At which biaxial strain in the (001) plane does the strain normal to the plane of Sr2CrReO6 (Fm-3m) reach −0.43 %, within 0.09 %? We answer this with MACE-MPA-0 calculations in MACE 0.3.16. Calculations are available only at -1, -0.5, +0.5 and +1 %.

Starting at −0.5 % gives 0.46 %.

Because a crystal that is stretched in a plane usually gets thinner across it, a value that is too high points to +0.5 %. It gives −0.43 %.

After two runs, the result at +0.5 %, −0.43 %, matches the target.